Strain along [0001] under uniaxial stress and the density of W3MoS8 (P-6m2)

The aim is to find the strain along [0001] under uniaxial stress at which the density of W3MoS8 (P-6m2) reaches 7.225 g/cm³, within 0.010 g/cm³. Calculations with GFN1-xTB in tblite are used to answer this. Runs can be carried out at -1.2, 0, +1.2 and +2.4 %, and at no other settings.

For the first run, at 0 %, the value obtained is 7.298 g/cm³.

Given that stretching a crystal usually lowers its density, and that the present value is too high, the setting +1.2 % follows. Its result is 7.221 g/cm³.

That value is acceptable, and the search is complete.